**Search for a target Debye temperature among crystals of two elements**

We looked for a Debye temperature of 121.1 K, within 20.0 K, among 13 crystals of two elements. One candidate at a time was calculated with CHGNet 0.3.0 in the chgnet package. For all candidates, the mean atomic mass is known in advance, as listed below.

```
candidate           mean atomic mass (u)
AlN (wurtzite)                        20
WO3 (P4/nmm)                          58
Cu2O (Pn-3m)                          48
MgS (wurtzite)                        28
Au3Pd (Cu3Au type)                   174
FeNi3 (Cu3Au type)                    58
NiSi (P4/mmm)                         43
HfO2 (P4_2/mnm)                       70
MoO3 (P4/nmm)                         36
SiO2 (P3_221)                         20
YBi (rock salt)                      149
GaAs (rock salt)                      72
ZnF2 (Pbcn)                           34
```

The search is guided by a trend seen in earlier results for crystals of two elements. In these, a higher mean atomic mass is mostly accompanied by a lower Debye temperature. The first calculation, for ZnF2, gave 337.3 K. To lower the result, the next candidate needed a higher mean atomic mass. GaAs, with 72 u, gave 154.4 K. The last result exceeded the target. We therefore moved to a higher mean atomic mass and calculated YBi (149 u), obtaining 136.1 K. It is therefore the crystal that was looked for. The search required three runs.